## Looking through crystals that contain platinum for a given Fermi velocity

We're looking among 11 crystals that contain platinum for one with a Fermi velocity of 3.3 ×10⁵ m/s, give or take 0.2 ×10⁵ m/s. Each candidate is calculated with PBE in SIESTA, one after the other. The table below lists the volume per atom for every candidate, taken from earlier calculations.

```
candidate           volume per atom (Å³)
Ag3Pt (P2/m)                      17.362
Ti2CuPt (P4/mmm)                  15.171
Fe2CoPt (Cmmm)                    12.904
ZnGaAgPt (F-43m)                  15.880
AlCuPt (P3m1)                     14.378
ScPt3 (Cu3Au type)                16.040
NiPtSiGe (P4mm)                   14.192
TiAlPtRu (P4mm)                   14.771
CoNiCuPt (Pmmm)                   12.558
FeNiPtIr (P2/m)                   13.560
Fe2PdPt (Pmmm)                    13.988
```

Among crystals that contain platinum, a larger volume per atom has mostly gone with a higher Fermi velocity in earlier results, so we can use the volume per atom as a guide.

The first candidate is Fe2PdPt, which gives 4.2 ×10⁵ m/s. Since that's too high, we look for a smaller volume per atom. For FeNiPtIr the volume per atom is 13.560 Å³, and the result is 3.4 ×10⁵ m/s. Since the result is within the tolerance of the target value, this is the crystal we wanted.